The target is a minimum direct gap of 3.355 eV for AlGaCu2O4 (P-3m1), with an accepted deviation of 0.005 eV. The required biaxial strain in the (0001) plane is found from a series of G0W0@PBEsol calculations in VASP. Prior to these calculations, all structures were relaxed with PBE. Only the settings -3, -2, -1 and 0 % are available for runs.

At 0 %, a value of 3.255 eV is obtained in the first run.
With the first run made at a limit of the range and its value too low, settings on only one side are left for consideration. −2 % is selected next. The result is 3.331 eV.
A straight line through the last two runs reaches the target at about −2.6 %. The nearest available setting, −3 %, is used next and gives 3.355 eV.
This result is accepted as within the tolerance, and the search is concluded.